Which of these 13 crystals that contain lead has a minimum direct gap of 4.70 eV, within 0.20 eV? Each candidate is calculated in turn, with PBE0@PBE in GPAW 26.7.0. A relaxation with PBE preceded these calculations.

The table gives the mean atomic mass, known for all candidates.

```
candidate  structure  mean atomic mass (u)
ZrSnPb2O6     P4/mmm                 72.03
LaTaPb2O6       Amm2                 83.03
Pb3TeSeS        Imm2                143.37
CaZr2PbO6     P4/mmm                 52.57
Pb6SeS5         C2/m                123.54
HfSi2PbO8       Pmmm                 47.49
CaHgPbSe3        P-6                114.13
MgPbSeS          R3m                 85.63
Pb6SeS5        P-3m1                123.54
HfSnPb2O6       P4mm                 80.76
HfAl2PbO6        R32                 53.56
K2SnPbI6      P4/mmm                116.55
SrHf2PbO6       Pmm2                 74.78
```

Earlier data on crystals that contain lead help here. Those with a higher mean atomic mass tend to have a smaller minimum direct gap. So the mean atomic mass points to the next candidate. First candidate: SrHf2PbO6, giving 5.49 eV. Since the result is too high, the next candidate has a higher mean atomic mass. This is MgPbSeS, with 85.63 u. Its result: 2.22 eV. Draw a straight line through the last two results. The target falls at a mean atomic mass of roughly 77.40 u. Next: HfSnPb2O6, with 80.76 u. It gives 4.56 eV. The tolerance is met, so this is the crystal we wanted.